In this section I try to find which of 11 films that contain niobium has a surface energy of 2.678 J/m² to within 0.080 J/m², calculating the surface energy of one candidate after another with MACE-MPA-0+D3(BJ) in MACE.

The following table summarises the mean nearest-neighbour distance of each candidate as known from earlier calculations.

```
candidate       crystal structure    film  mean nearest-neighbour distance (Å)
LaNbO4(010)                  C2/c  17.1 Å                                1.979
NbN(110)                   I4_1md  13.4 Å                                2.183
TaNbO5(010)                P2_1/m   3.8 Å                                1.872
NbGaO4(100)                  C2/m   6.0 Å                                1.912
Sc2TaNbO8(001)               Immm   6.8 Å                                1.986
YNbO4(001)                   P2/c   5.3 Å                                1.953
NbBiO4(010)                  P2/c  11.5 Å                                1.991
MgTaNbO6(100)              P4_2nm   4.8 Å                                1.897
NbVO5(010)                     Cm   3.7 Å                                1.773
LiNbO2(11-20)            P6_3/mmc   7.2 Å                                2.025
NbSi2BiO8(100)              I-4m2  10.3 Å                                1.736
```

Earlier results for films that contain niobium show that those with a larger mean nearest-neighbour distance mostly also have a higher surface energy, and this trend was used to guide the choice of candidates. I started with MgTaNbO6(100), and its surface energy comes out as 1.211 J/m². As this is too low, a crystal with a larger mean nearest-neighbour distance was needed, so NbN(110) (mean nearest-neighbour distance of 2.183 Å) came next and gave 3.331 J/m². Drawing a straight line through the last two results, the target would be reached at a mean nearest-neighbour distance of about 2.095 Å, so the nearest remaining candidate, LiNbO2(11-20) (2.025 Å), was calculated next and gives 1.994 J/m². This brings the search to an end without a result. The computed values and the rule behind the search point to a mean nearest-neighbour distance from 2.025 Å to 2.183 Å for the crystal we want, and the list of untried candidates contains nothing in that window. The closest we came was NbN(110), at 3.331 J/m².